**Screening films with (010) faces by density of states near the Fermi level**

This entry searches 12 films with (010) faces for one with a density of states near the Fermi level of 0.741 states/eV per atom, allowing 0.040 states/eV per atom. I calculate candidates in turn with PBE, using Quantum ESPRESSO.

Earlier calculations already give the mean nearest-neighbour distance for every candidate. These values are collected in the following table.

```
candidate,crystal structure,film,mean nearest-neighbour distance (Å)
Ti3Sn3Se2O10(010),–,"10 Å, Se at the surface",2.067
BaNi2As2(010),C2/m,8.4 Å,2.514
Ti3Sn3S2O10(010),–,"10 Å, S at the surface",2.053
NbW2Mo(010),Imm2,4.5 Å,2.644
FeCo(010),P2_1/m,12.0 Å,2.407
VSi(010),Amm2,6.0 Å,2.460
TaMo4(010),Fmmm,9.1 Å,2.701
ZrTiSi4(010),P2_1/m,7.3 Å,2.490
Al3CoCuRu(010),Amm2,4.1 Å,2.508
ZrGe(010),Pnma,5.9 Å,2.649
VBiN2F2(010),Cmmm,3.8 Å,1.993
TiMo2(010),Fmmm,9.1 Å,2.687
```

Earlier results for films with (010) faces show that those with a larger mean nearest-neighbour distance mostly have a higher density of states near the Fermi level. This guides the choice of the next candidate.

The calculation for Al3CoCuRu(010), the first candidate, gives 0.825 states/eV per atom. Too high, so I pick VSi(010), whose mean nearest-neighbour distance is smaller at 2.460 Å. Its result is 0.705 states/eV per atom. This is the crystal that was looked for, so the search ends here.